# How the biaxial strain in the (001) plane sets the volume per atom of Si2Ge3Sn (Cc)

The question is simple: for which biaxial strain in the (001) plane does the volume per atom of Si2Ge3Sn (Cc) come to 23.7 Å³, within a margin of 0.1 Å³? Calculations with r2SCAN in VASP supply the answer. Any answer has to come from a short list, since runs are available at -1.5, -0.75, 0, +0.75 and +1.5 % and nowhere in between.

At 0 %, the starting point, the result is 23.4 Å³. So far the value is too low. Since stretching a crystal usually gives it more volume, the next setting to try is +0.75 %, which gives 23.7 Å³. The result is within the tolerance, so the search finishes after two runs.